### Identification of a crystal with a specified surface energy among films that contain indium

The aim is to identify which of 16 films that contain indium has a surface energy of 0.92 J/m² within 0.03 J/m². Candidates are calculated one after another with PBEsol in GPAW.

The following table lists the mean nearest-neighbour distance of every candidate, as known from earlier calculations.

| candidate | crystal structure | film | mean nearest-neighbour distance (Å) |
|---|---|---|---|
| AlInP2(100) | P-4m2 | 10.0 Å | 2.42 |
| CsInTe3(010) | P2_1/c | 6.6 Å | 2.97 |
| In2SbP(11-20) | P3m1 | 8.7 Å | 2.59 |
| InMo3Te3(0001) | P6_3/m | 11.4 Å | 2.77 |
| YScInN3(010) | Imm2 | 7.0 Å | 2.27 |
| AlIn2P3(100) | I-4m2 | 8.1 Å | 2.44 |
| Ga3InAs4(010) | Cm | 8.2 Å | 2.46 |
| LiInS2(11-20) | R3m | 5.6 Å | 2.43 |
| Na2Li4InSb(10-10) | R-3m | 5.6 Å | 2.83 |
| InTlS2(11-20) | P6_3/mmc | 9.6 Å | 2.64 |
| In3SbP2(100) | Imm2 | 8.6 Å | 2.57 |
| In2WMoAs2(010) | C2/m | 8.3 Å | 2.61 |
| InTe(101) | I4/mcm | 8.1 Å | 2.86 |
| InPbTe2(110) | P4/mmm | 9.5 Å | 3.08 |
| Ga4InAs5(100) | I-4 | 4.6 Å | 2.54 |
| InN(001) | rock salt | 18.6 Å | 2.31 |

The choice of candidates is guided by earlier results for films that contain indium, in which a larger mean nearest-neighbour distance mostly goes with a lower surface energy. The first candidate is InTe(101), for which a surface energy of 0.43 J/m² is obtained. This result is below the target, so a crystal with a smaller mean nearest-neighbour distance is taken next: Ga3InAs4(010), whose mean nearest-neighbour distance is 2.46 Å. It gives 0.53 J/m². The last result falls short of the target. A candidate with a smaller mean nearest-neighbour distance is therefore calculated: YScInN3(010) (2.27 Å), which yields 1.07 J/m². A linear estimate from the last two results places the target near a mean nearest-neighbour distance of 2.32 Å. The closest remaining candidate is InN(001), at 2.31 Å, which yields 0.94 J/m². The search ends here, since this crystal reaches the target of 0.92 J/m² within the tolerance after four runs.